Pressure as a handle on the lattice parameter c of MgZrAl2O6 (R32)

We look for the pressure that gives MgZrAl2O6 (R32) a lattice parameter c of 12.60 Å, within 0.01 Å, using PBE calculations in VASP. Runs can only be set up at the following settings: 0, 1.5, 3, 4.5 and 6 GPa.

At 0 GPa, the first run gives 12.65 Å. So far the result is too high, and it is known that pressure usually shortens the lattice parameters. The search therefore continues with 1.5 GPa and obtains 12.60 Å. Since this is within the tolerance, no further runs are needed. In total the search took two runs.